At which biaxial strain in the (100) plane does the volume per atom of KLiSnN2 (P-4m2) reach 17.492 Å³, within 0.030 Å³? Calculations with PET-OMat-S in UPET 0.3.1 answer this. We are restricted to runs at -1, -0.5, 0, +0.5 and +1 %.

The first run, at 0 %, gives 17.620 Å³.

The value so far is too high. Since stretching a crystal usually gives it more volume, the next setting to try is −1 %, which gives 17.354 Å³.

From a straight line through the two latest points, the target should be near −0.48 %. At −0.5 %, the nearest possible setting, we get 17.485 Å³.

The search is therefore complete after three runs, with the result within the tolerance.